Which share of Cu replaced by Ag brings the lattice parameter c of CuO (P4_2/mmc) to 5.193 Å, give or take 0.002 Å? Runs with PBE in VASP 6.6.1 settle it. The available runs cover 0, 6.25, 12.5 and 25 % and nothing in between.

The search opens at 25 %, where the result is 5.199 Å. An extreme setting was tried first, and the result was too high. The settings on the far side of it do not exist, so the search turns to 6.25 %. This run gives 5.170 Å. Since the target falls between the values at 6.25 % and 25 %, we try 12.5 %, which sits between them, and get 5.194 Å. This result falls inside the tolerance, and the search stops here.

The table below lists every run described above, in the order in which it was made.

```
share replaced (%),c (Å)
25,5.199
6.25,5.170
12.5,5.194
```